At which pressure does the mean nearest-neighbour distance of Mg3H4Se5 (P-3m1) come to 1.873 Å, within 0.001 Å? This is determined here with LDA calculations carried out in CP2K. For this question, the available settings are 0, 2, 4 and 6 GPa. Runs at any setting in between cannot be made.

The initial run is made at 0 GPa and gives 1.893 Å. Pressure usually brings the atoms closer together, as is known from physics. With the current value too high, this fixes the side on which the next setting lies, and 4 GPa was therefore run. Its result was 1.873 Å. With this result the target of 1.873 Å is met within the tolerance, and the search ends.